To identify which of 10 crystals that contain selenium reaches an effective hole mass of 0.229 mₑ within 0.030 mₑ, the effective hole mass is calculated candidate by candidate with PBEsol as implemented in GPAW with local orbitals. The calculations were carried out on structures that had already been relaxed with r2SCAN.

For each candidate, the minimum direct gap obtained in earlier calculations is given in the table below.

```
candidate	minimum direct gap (eV)
Cd2Pb2Te3Se (P3m1)	1.3
ZrGeSn2Se4S4 (C2)	1.2
Zn2Pb2Se3S (Pm)	1.0
ZnCd2Te2Se (Imm2)	0.5
LiGa2CuSe4 (I-4)	0.9
Mg2Cd2Te2SeS (Pmm2)	1.0
SiGeSn2Se4S4 (C2)	1.8
NaInSe2 (I-42d)	1.4
Zn2Cd2Se3S (Pm)	0.8
Be4Te3Se (P-4m2)	3.1
```

Earlier results indicate that, within crystals that contain selenium, the effective hole mass mostly rises with the minimum direct gap: those with a larger minimum direct gap have a larger effective hole mass. The search was directed on this basis.

1. A value of 0.498 mₑ is found for the first candidate, NaInSe2.
2. The result lies above the target. Accordingly, LiGa2CuSe4, whose minimum direct gap of 0.9 eV is smaller, is calculated next and gives 0.357 mₑ.
3. The value is too high, and Zn2Cd2Se3S, having a smaller minimum direct gap of 0.8 eV, is therefore examined. It gives 0.237 mₑ.

This crystal is therefore the one that was sought, and the search was concluded after three runs.